### Determination of the strain along [0001] under uniaxial stress that sets the volume per atom of Ga5InAs6 (P3m1)

To find the strain along [0001] under uniaxial stress giving Ga5InAs6 (P3m1) a volume per atom of 23.710 Å³ (tolerance 0.020 Å³), a series of PBE+D3(BJ) calculations was run in GPAW. Runs are limited to -3, -2, -1 and 0 %.

The first run, at 0 %, gives 24.029 Å³. Given that the present value is too high and that stretching a crystal usually gives it more volume, the appropriate next setting is −1 %. It gives 23.863 Å³.

A straight line through the last two runs reaches the target at about −1.9 %. The nearest available setting is −2 %, which gives 23.712 Å³. This meets the target of 23.710 Å³ within the tolerance, and the search stops here.